# Searching crystals that contain nitrogen for a wanted minimum direct gap

Among 12 crystals that contain nitrogen, I searched for one with a minimum direct gap of 2.21 eV, to within 0.10 eV, calculating candidates one by one with WC in GPAW 26.7.0. The crystal structures were relaxed beforehand with r2SCAN, not with the method used here.

The candidates and their mean atomic masses, which are already known:

| candidate | structure | mean atomic mass (u) |
|---|---|---|
| ZnGeN2 | Pna2_1 | 41.51 |
| Ti2N2O | Cmc2_1 | 27.95 |
| KTeCN | Pbcm | 48.18 |
| HfSi2N4 | P2_1/m | 41.53 |
| Ga5InN6 | P3m1 | 45.62 |
| Si2GeN4 | P2_1/m | 26.40 |
| ZrSi2N4 | P2_1/m | 29.06 |
| Sc3Al2InN6 | C2 | 32.31 |
| MoN2 | P6_3/mmc | 41.32 |
| SiGeN2O | P2_1 | 28.95 |
| TaAgN2 | R-3m | 79.21 |
| Al2Ga3InN6 | Cm | 38.50 |

Earlier results for crystals that contain nitrogen show that those with a higher mean atomic mass mostly have a smaller minimum direct gap. I use this to guide the choice. I start with ZnGeN2, which gives 1.85 eV. To bring the value up I go to a lower mean atomic mass: Al2Ga3InN6 at 38.50 u gives 1.65 eV. Al2Ga3InN6 did not behave as the rule of thumb predicts and moved the value away from the target. I conclude that the mean atomic mass is not everything and continue. To bring the value up I go to a lower mean atomic mass: ZrSi2N4 at 29.06 u gives 1.89 eV. Too low, so I move to a lower mean atomic mass and pick Ti2N2O (27.95 u). The result is 2.15 eV. So this is the one, found after four runs.